# Which biaxial strain in the (001) plane gives ScTaPb2O6 (Amm2) the wanted mean nearest-neighbour distance

This section looks for the biaxial strain in the (001) plane at which the mean nearest-neighbour distance of ScTaPb2O6 (Amm2) is 2.0378 Å, within 0.0004 Å. All runs use r2SCAN in the unnamed plane-wave code. Calculations can be carried out only at the following settings: -2, -1, 0, +1 and +2 %.

The search starts at +2 %, which gives 2.0418 Å. So far the result is too high, and stretching a crystal usually moves its atoms apart. This points to 0 % as the next setting, which yields 2.0378 Å. The search is complete, since this value is within the tolerance.